Using SevenNet-0 in SevenNet, the minimum optical phonon frequency is calculated candidate by candidate until one of the 11 crystals of space group R3 comes within 5.0 cm⁻¹ of 30.8 cm⁻¹. Already available for all candidates is the mean atomic mass, given in this table.

```
candidate,mean atomic mass (u)
Ba3Mg2HgB3O9F3,42.60
Ir4Si3Ge,115.72
NaLiTaNbO6,39.98
ScAlInBiO6,49.17
NbCuWO6,48.48
Li7TiO6,13.75
ZnHgSn2O6,59.94
AlGaIn2Se6,80.02
LuSc2AlO6,38.79
YScAl2O6,28.38
Ti2MnCdO6,35.91
```

Earlier results for crystals of space group R3 show that those with a higher mean atomic mass mostly have a lower minimum optical phonon frequency. This guides the choice of candidates.

For Ti2MnCdO6, the first candidate, the result is 111.5 cm⁻¹. Since the value is above the target, a candidate with a higher mean atomic mass is chosen: AlGaIn2Se6, at 80.02 u. Its result is 33.8 cm⁻¹. Here the search is complete. This is the crystal that matches 30.8 cm⁻¹.